### Finding the crystal among films that contain gallium with the wanted band gap

Among 14 films that contain gallium, we are looking for a band gap of 1.6 eV, within 0.1 eV, calculating one candidate after another with r2SCAN in the unnamed code.

Earlier calculations already give the mean nearest-neighbour distance of each candidate, listed below.

| candidate | crystal structure | film | mean nearest-neighbour distance (Å) |
|---|---|---|---|
| GaBiO3(001) | Pcca | 5.0 Å | 2.0292 |
| CaGa2(10-10) | P6_3/mmc | 3.8 Å | 2.6393 |
| AlGa4P5(11-20) | R3m | 7.7 Å | 2.3309 |
| CaAlGa(10-10) | – | 8 Å, Al at the surface | 2.8252 |
| Ti2AlGa(110) | Pmmm | 11.6 Å | 2.7690 |
| Sr2TaGaO6(100) | I4/m | 11.1 Å | 2.0314 |
| Ga2O3(010) | Pbcn | 7.5 Å | 1.8966 |
| GaN(110) | zinc blende | 6.4 Å | 1.8824 |
| GaNiPdAs(010) | Pmn2_1 | 16.9 Å | 2.3990 |
| Ga5Sb3As2(100) | Imm2 | 6.3 Å | 2.5267 |
| Ga2CO(11-20) | R3m | 9.9 Å | 1.9020 |
| AlGaSbP(11-20) | R3m | 8.3 Å | 2.4243 |
| GaP(110) | zinc blende | 17.5 Å | 2.3446 |
| Al2Ga3InSb6(010) | Cm | 19.7 Å | 2.6668 |

We lean on earlier results for films that contain gallium, in which a larger mean nearest-neighbour distance mostly goes together with a smaller band gap.

We began with Al2Ga3InSb6(010), whose band gap comes out at 0.8 eV.

Since we fell short, the next candidate is AlGaSbP(11-20), whose mean nearest-neighbour distance is smaller at 2.4243 Å. It comes out at 1.2 eV.

Too low. Going to a smaller mean nearest-neighbour distance, we tried AlGa4P5(11-20) (2.3309 Å) and got 1.6 eV.

So this is the crystal we were looking for, and the search ends after three runs.